This section searches for the pressure that brings the density of Cu (fcc) to 9.21 g/cm³, to within 0.01 g/cm³, using MEAM calculations in LAMMPS 22 Jul 2025. For this question the available settings are 0, 1.5, 3 and 4.5 GPa. No other values can be computed.

The result of the first run, at 0 GPa, is 8.95 g/cm³. Here the value is too low, and pressure raises the density. This points to 1.5 GPa as the next setting, which yields 9.04 g/cm³.

Drawing a straight line through the two latest points puts the target at roughly 4.3 GPa. At 4.5 GPa, the nearest available setting, the result is 9.22 g/cm³. This is within the tolerance of the target, so the search ends after three runs.